Which of 13 crystals of space group F-43m has a volume per atom of 15.423 Å³, within 0.200 Å³? To find out, the volume per atom is calculated with EAM in LAMMPS, one candidate at a time. Each candidate comes with a known mean atomic mass, collected in the table below.

```
candidate  mean atomic mass (u)
TiCu4Pt                   82.86
TiTaAlMo                  87.94
TiPt4Mo                  154.02
TiNiCuW                   88.49
TaCoW2                   151.89
ZrAg5                    105.10
TiAlPt4                  142.53
NiAgAu2                  140.13
AlNiCuAu                  86.55
NiCu2Pt                   95.22
AlCu2Ag                   65.49
TiTaNi4                   77.26
TiNiWMo                   96.59
```

In earlier calculations on crystals of space group F-43m, a higher mean atomic mass has mostly been accompanied by a larger volume per atom, which gives the search a sensible direction.

The first candidate is AlNiCuAu, and its volume per atom comes out at 14.035 Å³. The result falls short, which calls for a crystal with a higher mean atomic mass. The choice falls on ZrAg5, at 105.10 u, and the calculation gives 18.253 Å³. Drawing a straight line through the two latest results suggests a mean atomic mass of roughly 92.65 u. The nearest remaining candidate is NiCu2Pt, at 95.22 u, which yields 11.838 Å³. A linear estimate places the target at a mean atomic mass of around 100.74 u, so the next candidate is TiNiWMo, whose mean atomic mass is 96.59 u. It gives 15.286 Å³. That is within the tolerance, so this crystal is the one the search was looking for, found after four runs.